# Finding a crystal with a target density among crystals that contain vanadium

The question is which of 14 crystals that contain vanadium has a density of 4.170 g/cm³, within 0.300 g/cm³. The density is calculated for one candidate at a time with PBEsol in VASP.

As a guide, the mean atomic mass of all candidates is listed here.

```
candidate   structure  mean atomic mass (u)
ZrV2N3           Immm                  39.2
VGa2           P6/mmm                  63.5
MgVPBr           Pmm2                  46.5
TaVC             P3m1                  81.3
NbV3O8           Immm                  31.1
Ta2NbVO8           Pm                  52.8
Cs2VPbBr6       Fm-3m                 100.3
Hf2VC3           Immm                  74.0
Ta4V6SiSn       P-3m1                  98.0
Cs3VO4          I-42m                  64.2
ZrTiV4Si12         P2                  37.8
VBe2         P6_3/mmc                  23.0
LaVSO2         P4/mmm                  50.8
V2In3As3          R32                  83.9
```

In crystals that contain vanadium, the mean atomic mass and density have tended to move together in earlier results: a higher mean atomic mass mostly means a higher density. That guides the search.

Starting with Ta2NbVO8, the calculated density is 7.740 g/cm³. The value is above the target. A crystal with a lower mean atomic mass is needed, so I took VBe2 (mean atomic mass of 23.0 u), and it gives 4.024 g/cm³. So this is the one, and the search ends after two runs.